# Finding the share of O replaced by N that gives SiGeO4 (P-42_1m) a chosen lattice parameter c

Our task is to find the share of O replaced by N for which the lattice parameter c of SiGeO4 (P-42_1m) comes to 5.6064 Å, allowing a deviation of 0.0030 Å. The calculations are done with PBEsol in VASP. Runs were not possible at arbitrary settings. We could use 0, 3.12, 6.25 and 12.5 % and no others.

At 3.12 %, the starting point, the calculation yields 5.5923 Å.

We are below the target. To learn which way to go, we need a second run, and at 12.5 % it gives 5.6337 Å.

A linear estimate from the last two runs puts the target at roughly 6.3 %. The nearest setting available is 6.25 %, and the run there yields 5.6049 Å.

The value is within the tolerance, which completes the search after three runs.